Among 9 crystals that contain gallium, we look for a volume per atom of 10.53 Å³, within 0.50 Å³. One candidate at a time, RPBE+D3(BJ) calculations in VASP give the volume per atom.

For each candidate we already know the mean atomic mass, as listed below.

| candidate | structure | mean atomic mass (u) |
|---|---|---|
| GaF | zinc blende | 44.36 |
| GaSb | zinc blende | 95.74 |
| GaAs | zinc blende | 72.32 |
| GaP | zinc blende | 50.35 |
| GaF | CsCl type | 44.36 |
| GaN | wurtzite | 41.87 |
| GaN | zinc blende | 41.87 |
| GaN | rock salt | 41.87 |
| Ga4S | Pm-3m | 62.19 |

We choose candidates using a trend from earlier results for crystals that contain gallium: where the mean atomic mass is higher, the volume per atom is mostly larger.

We begin with GaSb and obtain a volume per atom of 25.68 Å³. We need a lower result, so we take GaP, with a lower mean atomic mass of 50.35 u. The calculation gives 18.55 Å³. Too high, so we pick GaN (wurtzite), with a lower mean atomic mass of 41.87 u, and get 10.81 Å³. The search therefore ends with this crystal as the one we are looking for.